My aim was to find the pressure for which the density of Mg2Pb (antifluorite) comes to 5.6 g/cm³ with an accuracy of 0.1 g/cm³. I did this with r2SCAN in GPAW. Only 0, 2, 4 and 8 GPa could be used as settings in my runs.

The first calculation was at 0 GPa, and the result was 5.3 g/cm³.

The value so far was too low. Since pressure raises the density, I moved to 2 GPa, which gave 5.6 g/cm³.

Since this lies within the tolerance, I took it as the final result and stopped.